Among 13 crystals of space group Cmmm that contain aluminium, we look for one whose Young's modulus equals 67.93 GPa to within 10.00 GPa. The Young's modulus is calculated with PET-OMat-S in UPET, one candidate after another.

The table below gives the formation energy of every candidate, taken from earlier calculations.

```
candidate	formation energy (eV/atom)
MgAl3	0.02
Al4Ni3Pt	-0.72
YAl3N4	-1.17
TaNbAl10Pt4	-0.61
Al6CuPt3Rh2	-0.88
Ti2AlCo4Ag	-0.30
Al3Ni2Ru	-0.68
Zr2AlInN4	-0.93
YAlIn2N4	-0.52
Sc3AlN4	-1.71
Y2AlGaCo8	-0.25
Al4NiCuIr2	-0.68
CaLaAl8	-0.28
```

For crystals of space group Cmmm that contain aluminium, earlier results suggest that the formation energy and the Young's modulus tend to move in opposite directions: a higher formation energy mostly comes with a lower Young's modulus. This helps us choose among the candidates. The first candidate is Y2AlGaCo8, and the calculation gives a Young's modulus of 149.84 GPa. Since the result is too high, MgAl3 comes next. Its formation energy of 0.02 eV/atom is higher. The calculation gives 71.05 GPa. Since this is within the tolerance of the target, this crystal is the one we were looking for.